### Which share of Sc replaced by Al gives ScN (rock salt) the transverse speed of sound we want

The task is to find the share of Sc replaced by Al at which ScN (rock salt) has a transverse speed of sound of 7.252 km/s, within 0.100 km/s. I use PBEsol calculations in GPAW for it. The available runs cover 0, 25, 50, 75 and 100 %, with nothing in between.

The first result, at 100 %, is 7.465 km/s. The first run was made at an extreme of the available settings, and the value obtained was too high. Only the settings on one side therefore remain, and 75 % is taken next. It gives 6.909 km/s. Although 7.252 km/s falls between the results for the neighbouring settings 75 % and 100 %, neither of them comes within the tolerance, so the search ends without a match. Of the two, 100 % comes closest with 7.465 km/s, and interpolating linearly between them puts the target near 90 %.